Calculations with PET-MAD-S 1.6 in UPET 0.3.1 serve to determine the strain along [0001] under uniaxial stress at which SiGe3 (P3m1) reaches a maximum zone-centre phonon frequency without LO shift of 397.52 cm⁻¹, within 0.40 cm⁻¹. The accessible settings are limited to -1.5, -1, -0.5 and 0 %, and no intermediate values can be run.

A first run at 0 % yields 392.30 cm⁻¹. Because the opening run used the extreme setting and fell short of the target, the remaining options all lie on one side of it. Next in line is -0.5 %, with a result of 394.88 cm⁻¹. Drawing a straight line through the last two results points to about -1.01 %. At -1 %, the nearest setting available, the result is 397.60 cm⁻¹. This meets the target of 397.52 cm⁻¹ within the tolerance, and no further runs are needed after three runs.

In order of execution, the runs discussed so far are summarized below.

| strain (%) | max. phonon at Γ, no LO shift (cm⁻¹) |
|---|---|
| 0 | 392.30 |
| -0.5 | 394.88 |
| -1 | 397.60 |